Which of 8 crystals that contain oxygen has a minimum direct gap of 2.214 eV, within 0.060 eV? The minimum direct gap is calculated with G0W0@PBE in VASP 6.6.1, one candidate at a time. All structures were first relaxed with rVV10. The calculations here used those structures. We already know the mean atomic mass of every candidate. The values are listed here.

| candidate | mean atomic mass (u) |
|---|---|
| MgGe2SnO4 (P4mm) | 44.0 |
| Ba2TiSnO6 (P4/mmm) | 53.7 |
| Sr2TiSnO6 (P4/mmm) | 43.8 |
| Ca2TiSnO6 (P4mm) | 34.3 |
| WO2 (P6_3/mmc) | 71.9 |
| WMoO6 (Pm) | 47.0 |
| TiSnPb2O6 (P4mm) | 67.7 |
| MoO3 (P2_1/m) | 36.0 |

Among crystals that contain oxygen, earlier results link a higher mean atomic mass to a smaller minimum direct gap in most cases. This guides the search.

1. TiSnPb2O6 is calculated first. It gives 3.349 eV.
2. Since the result is too high, WO2 comes next. Its mean atomic mass of 71.9 u is higher. The calculation gives 2.232 eV.

This meets the target of 2.214 eV, so the search ends here.